Using VASP with PBEsol, we calculate the work function of 15 films with (10-10) faces that contain cobalt one at a time until one comes within 0.040 eV of 4.372 eV.

From earlier calculations, we have the following values of mean nearest-neighbour distance for the candidates.

```
candidate          crystal structure                    film  mean nearest-neighbour distance (Å)
TiCoSi(10-10)                  P-62m                  10.3 Å                                2.386
CoNi2O3(10-10)                 P-3m1                   5.0 Å                                1.817
Co2NiSi6(10-10)                P-3m1                  13.0 Å                                2.276
CoSn(10-10)                   P6/mmm                  12.1 Å                                2.514
CoSe(10-10)                NiAs type                  12.3 Å                                2.362
CoRh(10-10)                     R-3m                   3.8 Å                                2.426
TaCo2(10-10)                P6_3/mmc                  12.2 Å                                2.429
CoPd(10-10)                     R-3m                   5.3 Å                                2.450
AlCo(10-10)                     R-3m                   3.9 Å                                2.339
CoCu(10-10)                    P-3m1                   8.6 Å                                2.415
MnCoS2(10-10)                  P-3m1                  11.3 Å                                2.239
Al2CoNiCu2(10-10)                  –  7 Å, Co at the surface                                2.414
ZnCoTe2(10-10)                 P-3m1                  14.5 Å                                2.584
CoNi(10-10)                     R-3m                   4.9 Å                                2.375
FeCo(10-10)                     R-3m                   5.7 Å                                2.379
```

Earlier results for films with (10-10) faces that contain cobalt show that those with a larger mean nearest-neighbour distance mostly have a smaller work function, which helps guide the choice here. We begin with CoSn(10-10), whose work function comes out as 4.247 eV. That is too low, so we turn to a crystal with a smaller mean nearest-neighbour distance: TaCo2(10-10), whose mean nearest-neighbour distance is 2.429 Å. It gives 4.385 eV. So this crystal is the one sought, found in two runs.